The task is to find the strain along [001] under uniaxial stress for which the density of ZrPdSe4 (P2/m) equals 6.604 g/cm³, allowing 0.006 g/cm³. Runs are done with LDA in SIESTA 5.4.2. We are restricted to -2.4, -1.2, 0, +1.2 and +2.4 %. Any other setting cannot be run.

Starting at +1.2 % gives 6.635 g/cm³.

The result is too high, and stretching a crystal usually lowers its density. Moved to +2.4 % accordingly, which gives 6.606 g/cm³. This is close enough to 6.604 g/cm³, so the search ends here, after two runs.